A survey of crystals of space group P3m1 that contain selenium for a chosen minimum optical phonon frequency

Calculations with r2SCAN in the unnamed code are used to identify which of 11 crystals of space group P3m1 that contain selenium reaches a minimum optical phonon frequency of 18.8 cm⁻¹, within 1.0 cm⁻¹, by taking the candidates one at a time.

The volume per atom of every candidate is already known from earlier calculations, as the following table shows.

```
candidate	volume per atom (Å³)
HgPbTeSe	38.026
ZnHgSeS	24.287
BeCd2Se3	24.808
Hg3TeSeS	30.226
ZnPbTeSe	32.776
MgCd5Te4Se2	32.812
CdPbTeSe	37.740
AlAgSe2	21.407
Hg6SeS5	26.630
Zn6Te3Se2S	25.089
Zn2CdSe2S	23.584
```

The choice of candidates is guided by what earlier results show for crystals of space group P3m1 that contain selenium, namely that those with a larger volume per atom mostly have a lower minimum optical phonon frequency.

The first candidate is ZnPbTeSe, and its minimum optical phonon frequency comes out as 22.0 cm⁻¹. That result is too high, so a crystal with a larger volume per atom comes next: MgCd5Te4Se2, whose volume per atom is 32.812 Å³. It gives 18.9 cm⁻¹. With that, the search is over, since this crystal matches the target within the tolerance after two runs.